The task is to find the biaxial strain in the (001) plane at which CaCu2O2 (I4_1/amd) has a volume per atom of 13.850 Å³, within 0.040 Å³, using PBE in VASP 6.6.1. Calculations are available only at -2, -1, 0, +1 and +2 %.

Starting at 0 %, the value is 13.645 Å³. The value so far is too low. Since stretching a crystal usually gives it more volume, the next setting is +2 %, which gives 14.008 Å³. A straight line through the last two runs reaches the target at about +1.1 %. The nearest available setting, +1 %, gives 13.826 Å³. That is close enough to 13.850 Å³. The search needed three runs in all.